Finding the right share of Sr replaced by Ba for a chosen formation energy in Sr2ZnS3 (Pnma)

We want the share of Sr replaced by Ba at which Sr2ZnS3 (Pnma) has a formation energy of -2.068 eV/atom, to within 0.001 eV/atom, and we find it with PET-MAD-S 1.6+D3(BJ) calculations in UPET. The choice is limited to the settings that can actually be calculated, namely 0, 12.5, 62.5, 87.5 and 100 %.

At 0 %, the first calculation comes out at -2.051 eV/atom. The opening run sat at one end of the range of settings, and its value was too high. With only one direction left to explore, we move to 12.5 %, which produces -2.054 eV/atom. A linear estimate from the last two runs points to about 71 %. The nearest setting we can use is 62.5 %, and it gives -2.068 eV/atom. This is close enough to the target of -2.068 eV/atom, and the search stops.

The table below lists every run described above, in the order in which they were made.

| share replaced (%) | formation energy (eV/atom) |
|---|---|
| 0 | -2.051 |
| 12.5 | -2.054 |
| 62.5 | -2.068 |